Using VASP with SCAN, I determine which of 13 crystals of space group I-42m has a band gap of 1.5 eV, to within 0.1 eV, by calculating one candidate after another. I took the crystal structures from a previous relaxation with r2SCAN.

For every candidate I already have the mean atomic mass:

| candidate | mean atomic mass (u) |
|---|---|
| CaTi2PbO6 | 43.9 |
| KLaHf2O6 | 63.1 |
| Zn4Te3Se | 90.4 |
| In2CdGeBi4 | 156.3 |
| CdAu2GeTe4 | 136.2 |
| KLaTi2O6 | 37.0 |
| LaAl2BiO6 | 49.8 |
| Ba6AlGaO10 | 60.0 |
| CaSn2PbO6 | 58.1 |
| CdCu2GeTe4 | 102.8 |
| LuY2ScO6 | 49.4 |
| KLaSn2O6 | 51.1 |
| Li2HgSiTe4 | 94.1 |

I guide the choice by a trend seen in earlier results for crystals of space group I-42m: those with a higher mean atomic mass mostly have a smaller band gap.

The first candidate is Li2HgSiTe4, which gives 1.0 eV. Too low. The next candidate has a lower mean atomic mass: Zn4Te3Se (90.4 u). The result is 1.5 eV. With this crystal the target is met, and I end the search after two runs.